# Selecting from crystals that contain selenium a crystal of given longitudinal speed of sound

Among 13 crystals that contain selenium, we look for one whose longitudinal speed of sound comes to 1.782 km/s within 0.060 km/s, calculating the longitudinal speed of sound with PET-OMAD-S in UPET 0.3.1 for one candidate after another. As a starting point, the following table lists the volume per atom for each candidate, as known from earlier calculations.

| candidate | volume per atom (Å³) |
|---|---|
| Cd4TeSe3 (P-43m) | 29.60 |
| Ba4Se3S (Pm-3m) | 34.50 |
| Tl2SnSe3 (P-1) | 29.30 |
| Ge3PbSe4 (Pm-3m) | 23.57 |
| Pb6Te5Se (C2/m) | 32.57 |
| AlAgSiTeSe3 (P1) | 25.25 |
| SrCu2Se2 (I4/mmm) | 19.39 |
| Ge3Sn2Te4Se (Cm) | 27.51 |
| Mg6Te3Se2S (P-62m) | 22.53 |
| TaNbSe3 (Pm) | 19.51 |
| BeHg3SeS3 (R3m) | 23.07 |
| PdSeS (Pca2_1) | 19.77 |
| Mg6Se5S (P-62m) | 19.85 |

Earlier results for crystals that contain selenium show that those with a larger volume per atom mostly have a lower longitudinal speed of sound. This guides the choice among the candidates.

A first calculation, for PdSeS, gives 3.302 km/s.

As the last result is too high, we move to Tl2SnSe3, whose volume per atom is larger at 29.30 Å³, and obtain 1.816 km/s.

That agrees with 1.782 km/s within the tolerance, so this crystal is the one we were looking for.